## Identification of a crystal of prescribed minimum direct gap among crystals that contain sulfur

Among 8 crystals that contain sulfur, a crystal with a minimum direct gap of 2.1 eV (tolerance 0.1 eV) is sought. Candidates are calculated one after the other with HISS using the unnamed plane-wave code. The calculations were performed on structures previously relaxed at the HSE06+D3 level. The mean atomic mass of each candidate is already known and is listed below.

| candidate | structure | mean atomic mass (u) |
|---|---|---|
| CS2 | Pbcn | 25 |
| H4CSN2 | P2_1/c | 10 |
| H27C17S | P-1 | 6 |
| ZrS3 | P2_1/m | 47 |
| PtS2 | CdI2 type | 86 |
| H3C4S2NO | P-1 | 13 |
| SiS2 | CdI2 type | 31 |
| CS2 | rutile | 25 |

For crystals that contain sulfur, a smaller minimum direct gap has mostly been found together with a higher mean atomic mass in earlier results, and candidates are chosen on this basis.

A first calculation is made for SiS2, giving 3.3 eV. The value exceeds the target. Next, ZrS3 is chosen for its higher mean atomic mass (47 u), and 2.4 eV is obtained. Since the result is too high, a higher mean atomic mass is required. The candidate PtS2 (86 u) gives 2.1 eV. This crystal is accordingly taken as the one that was looked for, and no further crystals are examined.